Candidates: 11 crystals of space group P3m1 that contain germanium. Target minimum direct gap 2.08 eV ± 0.20 eV. One calculation per candidate, HSE06, VASP 6.6.1. Geometry from a prior relaxation with r2SCAN.

Table of candidates with mean atomic mass, known in advance:

| candidate | mean atomic mass (u) |
|---|---|
| Si3Ge | 39.2 |
| Si5Ge6Sn | 57.9 |
| HfSi2GeO8 | 36.3 |
| Si7Ge9 | 53.1 |
| Si4GeC5 | 24.5 |
| Si5Ge7 | 54.1 |
| Si5Ge | 35.5 |
| TiSi2GeO8 | 25.4 |
| ZrSi2GeO8 | 29.0 |
| Ge5SnTeSe5 | 83.7 |
| Si4GeSn | 50.6 |

For crystals of space group P3m1 that contain germanium, earlier results give a trend: where the mean atomic mass is higher, the minimum direct gap is mostly smaller. The choice of candidates follows this.

Si5Ge7 first. Result 0.96 eV. Below target, so lower mean atomic mass next: Si4GeSn, mean atomic mass 50.6 u, gives 0.94 eV. Against the heuristic: Si4GeSn is further from the target. Mean atomic mass is not all that counts. Continuing. To bring the result up, Si3Ge is calculated next, with a lower mean atomic mass of 39.2 u. It gives 1.39 eV. This is too low, so the next candidate has a lower mean atomic mass: Si5Ge, with 35.5 u. It gives 2.17 eV. This crystal fits. No further candidates checked.